## Screening of crystals that contain sodium for a target transverse speed of sound

Among 8 crystals that contain sodium, the one with a transverse speed of sound of 2.5 km/s, within 0.1 km/s, is sought. The transverse speed of sound is calculated for one candidate at a time with r2SCAN+D3(BJ) in GPAW.

For each candidate, the mean nearest-neighbour distance has been obtained in earlier calculations. These values are collected in the table below.

| candidate | structure | mean nearest-neighbour distance (Å) |
|---|---|---|
| NaSnP | P6_3mc | 2.7079 |
| NaH | rock salt | 2.3731 |
| Na4HF3 | Pm-3m | 2.3053 |
| Na2HF | P4/mmm | 2.3221 |
| NaF | rock salt | 2.2897 |
| KNaTe | P4/nmm | 3.2307 |
| Na4H3F | Pm-3m | 2.3447 |
| KNaH2 | P4/mmm | 2.6187 |

Candidates were chosen with reference to earlier results for crystals that contain sodium, which show that a larger mean nearest-neighbour distance mostly goes with a lower transverse speed of sound.

A first calculation is performed for Na2HF and yields a transverse speed of sound of 3.7 km/s.

This result is too high, so a crystal with a larger mean nearest-neighbour distance is taken next: NaSnP, with a mean nearest-neighbour distance of 2.7079 Å. It gives 2.5 km/s.

This is within the tolerance of the target, 2.5 km/s, and this crystal is therefore identified as the one sought. The search ended after two runs.